We look for the biaxial strain in the (0001) plane that brings the Fermi velocity of ZrTe2 (CdI2 type) to 5.20 ×10⁵ m/s (tolerance 0.02 ×10⁵ m/s), calculating with TPSS in VASP. The geometries used here had been relaxed with PBE+D3(BJ) first. The available settings are -0.5, 0, +0.5 and +1 %, and no others.

At 0 %, the result is 5.45 ×10⁵ m/s.

That is too high. One run alone does not tell which way to go, so the next is at −0.5 %. It gives 5.57 ×10⁵ m/s.

Going by a straight line through the last two results, the target should be near +1.04 %. At +1 %, the nearest setting, we get 5.19 ×10⁵ m/s.

This meets the target, and we stop.